We calculate the shear modulus of 11 crystals that contain oxygen one after another, with SevenNet-0 in SevenNet, until one lands within 3.0 GPa of 93.4 GPa. The formation energy of each candidate is known from earlier calculations and appears below.

| candidate | structure | formation energy (eV/atom) |
|---|---|---|
| Li2CuAuO2 | Fmmm | -1.12 |
| Lu2Hf2O7 | Fd-3m | -3.59 |
| CdO | rock salt | -1.05 |
| Sc2In4O9 | Cm | -2.17 |
| MgZn3Cd2O6 | C222 | -1.50 |
| Ba3ZrSn2O9 | Cmmm | -2.59 |
| ScZnGaO4 | Imma | -2.35 |
| Ga2O3 | R-3c | -1.85 |
| Zn2CdSnO4 | Pm | -1.23 |
| Al2SnPbO6 | R3 | -2.09 |
| Hf2SiGeO8 | P-1 | -2.77 |

Earlier results on crystals that contain oxygen guide the selection. Where the formation energy is higher, the shear modulus is mostly lower.

The first calculation treats ScZnGaO4 and yields 60.3 GPa. Since the value is too low, we choose Lu2Hf2O7, whose formation energy is lower at -3.59 eV/atom. Its result is 94.4 GPa. This is the crystal sought. The search takes two runs in all.